This section describes a search among 12 crystals that contain strontium for a Young's modulus of 66.53 GPa (tolerance 7.00 GPa). Candidates were calculated sequentially with MACE-MPA-0 in MACE. For reference, the values of formation energy obtained in earlier calculations are summarised below for all candidates.

```
candidate	structure	formation energy (eV/atom)
Sr2HfRuO6	P4/mmm	-2.708
SrSnPb	P6_3/mmc	-0.411
SrCaTeS	R3m	-1.894
Sr2LaTaN4	C2/m	-1.074
Sr2TiNbO6	Fm-3m	-3.116
Sr2HfPbO6	C2/m	-2.710
BaSrCd2As4O14	P1	-1.830
SrMgO4	P2_1/c	-1.901
BaSrTiPbO6	F-43m	-2.515
Sr5Sb3O12	P-1	-2.395
Sr2ZrHfP4	P-1	-1.054
Cs2Sr2Br3Cl3	P-4m2	-2.282
```

For crystals that contain strontium, earlier calculations indicate that the Young's modulus is mostly lower where the formation energy is higher. This relation informed the order in which candidates were examined. For SrMgO4, taken first, the result is 97.67 GPa. As the result exceeds the target, we turned to SrCaTeS, whose formation energy is higher (-1.894 eV/atom). The calculated value is 64.50 GPa. The search thus ends with this crystal, whose value agrees with the target of 66.53 GPa within the tolerance.